Calculations with PBE in the unnamed plane-wave code determine the shear strain between [001] and [110] at which the maximum zone-centre phonon frequency without LO shift of LiAl3 (Cu3Au type) comes to 385.52 cm⁻¹, within 2.00 cm⁻¹. The accessible settings are limited to 0, +2.25, +4.5 and +6.75 %.

First run: 0 %, with 359.26 cm⁻¹. With the first run at an extreme setting giving too low a value, the search can continue on one side only. It continues with +4.5 %, which gives 385.82 cm⁻¹. This meets the target within the tolerance, and no further runs are needed.